Which pressure gives GeSnTeS (P4/mmm) a density of 6.21 g/cm³, within 0.01 g/cm³? Runs with LDA in CP2K 2026.2 settle the question. Calculations are available only at the following settings: 0, 1, 2 and 3 GPa.

At 0 GPa, the first run yields 5.93 g/cm³. It is known that pressure raises the density. As the value is too low, the search moves to 2 GPa and obtains 6.12 g/cm³. By a linear estimate, the target lies at about 2.9 GPa. The next run uses the nearest available setting, 3 GPa, and gives 6.21 g/cm³. With this value inside the tolerance, the search is complete after three runs.